### Films with (11-20) faces with a target ionisation energy: a computational search

We search 12 films with (11-20) faces for an ionisation energy of 5.16 eV, allowing a tolerance of 0.07 eV. Each candidate is treated individually with SIESTA at the PBE level. Prior to these calculations, all structures had been relaxed using PBEsol. The following table gives the band gap of the candidates, taken from previous calculations.

| candidate | crystal structure | film | band gap (eV) |
|---|---|---|---|
| AlN(11-20) | wurtzite | 6.2 Å | 2.90 |
| HfZnO3(11-20) | R3c | 5.3 Å | 2.94 |
| ZnSiN2(11-20) | R3m | 4.6 Å | 1.03 |
| ScAlN2(11-20) | P3m1 | 8.3 Å | 2.27 |
| AlGaInAs3(11-20) | P3m1 | 6.2 Å | 0.37 |
| Al2Ga2InSb5(11-20) | R3m | 8.8 Å | 0.73 |
| Cd3HgTe3Se(11-20) | R3m | 11.3 Å | 1.23 |
| Zn2TeS(11-20) | R3m | 8.1 Å | 2.20 |
| AlAs(11-20) | wurtzite | 12.0 Å | 1.63 |
| Ca4Sb2Se(11-20) | P-6m2 | 7.4 Å | 0.78 |
| InN(11-20) | wurtzite | 5.3 Å | 0.46 |
| GaInBi2(11-20) | P3m1 | 4.6 Å | 1.16 |

The choice of the next candidate is informed by earlier results for films with (11-20) faces, in which the ionisation energy tends to be higher where the band gap is larger.

1. The first candidate is AlGaInAs3(11-20), with a calculated ionisation energy of 5.03 eV.
2. This result is too low, so a crystal with a larger band gap is chosen next: InN(11-20), with a band gap of 0.46 eV. It gives 5.07 eV.
3. With the result too low, Al2Ga2InSb5(11-20) is selected for its larger band gap (0.73 eV). Its calculated value is 4.53 eV.
4. For Al2Ga2InSb5(11-20), the value departed from the target against expectation, so the band gap alone does not determine the outcome. The search proceeds nonetheless. With the result too low, Cd3HgTe3Se(11-20) is selected for its larger band gap (1.23 eV). Its calculated value is 5.11 eV.

This identifies the crystal sought, and no further candidates need to be examined.